Among 12 crystals that contain carbon, one with an effective electron mass of 0.503 mₑ to within 0.020 mₑ is sought. Candidates are calculated one after another, using LAK in VASP. The calculations used structures previously relaxed with PBE.

The band gap of each candidate is known from earlier calculations and is listed below.

| candidate | structure | band gap (eV) |
|---|---|---|
| Ge2CSO | Cc | 2.04 |
| Si2CO6 | C2 | 6.76 |
| Si5GeC6 | P31m | 3.23 |
| Si3Pb2C5 | C2 | 2.19 |
| Si3Sn2C5 | P3m1 | 1.68 |
| GeSn2C3N8 | Pm | 1.10 |
| TiC2O6 | C222 | 3.10 |
| TiSiC2 | R3m | 1.70 |
| ZrSiC2 | P6_3mc | 1.15 |
| CaMgC4 | Cm | 2.70 |
| Ge3Pb2C5 | C2 | 1.36 |
| Si3Pb2C5 | P3m1 | 0.55 |

Earlier results for crystals that contain carbon show that those with a larger band gap mostly have a larger effective electron mass. This guides the choice of candidates. The first calculation, for Ge2CSO, gives 0.362 mₑ. This is below the target, so a crystal with a larger band gap is taken next: CaMgC4, with a band gap of 2.70 eV. It gives 0.519 mₑ. This meets the target within the tolerance, and the crystal sought is thus identified.